The aim is to find which of 8 films that contain cadmium has an ionisation energy of 5.4 eV within 0.1 eV. Calculations with HSE06 in the unnamed code treat the candidates one after the other. The geometries stem from an earlier relaxation at the PBE level. Earlier calculations give the following values of band gap for the candidates.

```
candidate          crystal structure                     film  band gap (eV)
MgZn3Cd2O6(100)                   C2                   15.2 Å            2.2
ZnCd4Te5(100)                   Imm2                    9.2 Å            2.2
In4CdAs4S(11-20)                 R3m                    8.7 Å            1.5
Mg3Zn4Cd2O9(010)                   –  15 Å, Cd at the surface            2.3
Cd2Hg2SeS3(11-20)               P3m1                   10.7 Å            2.1
Cd5Te4Se(11-20)                  R3m                    9.2 Å            2.1
MgCd3O4(010)                      Cm                    8.9 Å            2.2
CdTe(10-10)                 wurtzite                   12.1 Å            2.0
```

For films that contain cadmium, a larger band gap mostly goes with a higher ionisation energy in earlier results. We use this trend to choose the next candidate. The first candidate is MgZn3Cd2O6(100), whose ionisation energy comes out at 6.6 eV. The value exceeds the target. We therefore choose In4CdAs4S(11-20), whose band gap is smaller at 1.5 eV, and obtain 5.4 eV. In4CdAs4S(11-20) gives 5.4 eV, within the tolerance, so the search stops here after two runs.